The goal is a mean nearest-neighbour distance of 2.5516 Å for GaInBiAs (R3m), within 0.0010 Å, by adjusting the share of Bi replaced by Sb. The runs below were done with LDA in CP2K 2026.2. Only the following settings can be run: 0, 25, 50, 75 and 100 %.

The first run, at 25 %, gives 2.5446 Å.

That is too low, and from one run alone it is not clear which way to go, so a second run is made at 75 %. It gives 2.5342 Å.

The last step went the wrong way, so the next run is at 0 %, on the other side. It gives 2.5514 Å.

That is within tolerance of the target, so the search stops here.